# Biaxial strain in the (001) plane as a control on the mean nearest-neighbour distance of SrRuO3 (I4/mcm)

For SrRuO3 (I4/mcm), the goal is a mean nearest-neighbour distance of 2.086 Å within 0.001 Å, and the biaxial strain in the (001) plane that gives it is sought through PBEsol calculations in VASP. Only the settings -1.5, -0.75, 0, +0.75 and +1.5 % were available for the runs.

With the setting at +0.75 %, the first result is 2.088 Å. It is known that stretching a crystal usually moves its atoms apart. With the current value too high, this points to 0 %, and the result there is 2.086 Å. That result lies close enough to 2.086 Å, so no further run is needed.